## Adjusting the pressure to obtain a chosen lattice parameter c for AlAgS2 (I-42d)

At which pressure does the lattice parameter c of AlAgS2 (I-42d) come to 9.8377 Å, within 0.0100 Å? This is determined here by calculations with MACE-MPA-0+D3(BJ), carried out in MACE. Runs can be performed at 0, 1, 2 and 3 GPa, and at no settings in between.

We start at 0 GPa, where the calculation yields 10.0326 Å. At this point the result is too high. It is known that pressure usually shortens the lattice parameters. This points the search toward 2 GPa, where the value is 9.8364 Å. Since this falls within the tolerance, the search is finished.